**Biaxial strain in the (010) plane as a control parameter for the mean nearest-neighbour distance of Ba2TaBiO6 (C2/m)**

It is to be determined at which biaxial strain in the (010) plane the mean nearest-neighbour distance of Ba2TaBiO6 (C2/m) reaches 2.227 Å, within 0.003 Å. This is answered by calculations with MACE-MPA-0 in MACE. No setting other than -3, -1.5, 0, +1.5 and +3 % can be used in a run.

Starting at 0 %, the first result is 2.198 Å. So far the result is too low. It is known that stretching a crystal usually moves its atoms apart. The search is therefore moved to +1.5 %, and 2.213 Å is obtained.

From a linear estimate based on the last two results, the target is expected near +2.9 %. The closest setting that can be used is +3 %, where 2.226 Å is obtained. The target is thereby met within the tolerance, so no further runs are made.